**Tuning the minimum direct gap of ScInCdO4 (R3m) through the pressure**

This study searches for the pressure that brings the minimum direct gap of ScInCdO4 (R3m) to 1.257 eV, to within 0.010 eV, using PBE calculations in VASP. Runs can be performed at 0, 3, 6 and 12 GPa, and at no settings in between.

We start at 0 GPa, where the calculation yields 1.233 eV. The opening run sat at one end of the available settings, and the value it produced was too low. The remaining candidates all lie on one side, so 6 GPa comes next. Its result is 1.349 eV. With the target enclosed by the runs at 0 GPa and 6 GPa, the next calculation is placed at 3 GPa, where the result is 1.293 eV. Both neighbouring settings, 0 GPa and 3 GPa, miss the tolerance, although the target of 1.257 eV lies between their results. The search therefore reports 0 GPa as the closest, with 1.233 eV. Interpolating linearly between the two results gives an estimate of about 1.2 GPa.

The table below lists all runs described above, in the order in which they were made.

\begin{tabular}{lr}
\hline
pressure (GPa) & minimum direct gap (eV) \\
\hline
0 & 1.233 \\
6 & 1.349 \\
3 & 1.293 \\
\hline
\end{tabular}